### The biaxial strain in the (0001) plane that gives AlIn2N3 (P3m1) a chosen strain normal to the plane

This entry finds the biaxial strain in the (0001) plane at which the strain normal to the plane of AlIn2N3 (P3m1) reaches -1.2 %, within 0.1 %. Calculations with MACE-MPA-0+D3(BJ) in MACE supply each value. Only the settings -2, -1, +1 and +2 % are available for this search.

At +1 %, the first calculation gives -0.6 %.
The value so far is too high. Since a crystal that is stretched in a plane usually gets thinner across it, the search moves to +2 %, which gives -1.2 %.
This meets the target: +2 % gives -1.2 %, after two runs.